At which biaxial strain in the (100) plane does the minimum direct gap of Mg2ZnO3 (I4/mmm) come to 4.884 eV, within 0.010 eV? This question is addressed by HSE06@PBE calculations performed with GPAW 26.7.0. Prior to these calculations, all structures were relaxed using PBEsol. Runs are available exclusively at -1, -0.5, 0, +0.5 and +1 %, and no intermediate settings were examined.

The first calculation, at 0 %, gives 5.080 eV. As the result lies above the target and the direction of change is not yet known, a second calculation is carried out at -1 %. It gives 5.162 eV. The last step went the wrong way, so +0.5 %, on the other side, is tried next, returning 4.981 eV. A linear estimate based on the last two runs places the target near +1.30 %. The closest setting available is +1 %, which yields 4.881 eV. The result agrees with 4.884 eV to within the tolerance, so the search ends here, after four runs in total.